The aim is to find the shear strain between [100] and [001] at which HfTiO4 (Pmmm) has an effective hole mass of 2.22 mₑ, to within 0.01 mₑ. Calculations use PBEsol in VASP 6.6.1. The setting can take the values 0, +2.25, +4.5 and +6.75 %, and runs at intermediate settings are not possible.

We start at 0 % and obtain 2.19 mₑ. Run one was made at the edge of the available settings. Its value was too low, which leaves settings on one side only. Setting +2.25 % comes next and gives 2.21 mₑ. With this, the target is met and the search is complete.